Question: what share of In replaced by Ga gives ZnIn2Te4 (I-4) a mean nearest-neighbour distance of 2.6676 Å, within 0.0030 Å? Runs at several settings with PBEsol in VASP answer it. Possible runs are restricted to the settings 0, 25, 50, 75 and 100 %.

A first calculation at 100 % gives 2.6349 Å. First run: extreme setting, value too low. Only the settings on one side remain, so 75 % comes next. Result: 2.6490 Å. Drawing a straight line through the last two points puts the target near 42 %. We run at 50 %, the closest setting, and get 2.6665 Å. This is within the tolerance, so the search stops here.